Finding the share of Ir replaced by Cu that gives Ir (fcc) the wanted volume per atom

We want to know at what share of Ir replaced by Cu the volume per atom of Ir (fcc) comes to 13.8 Å³, give or take 0.1 Å³. To find out, we run r2SCAN in VASP 6.6.1. You can pick from 0, 25, 50, 75 and 100 %, and no other settings are possible for the runs.

Our starting point is 75 %, with a result of 12.3 Å³. We are below the target and do not yet know which way to go, so we also run at 100 %. That gives 11.5 Å³. The linear estimate from the last two runs is about 28 %. At 25 %, the nearest available setting, we get 13.8 Å³. This value is close enough to the target, and we stop after three runs.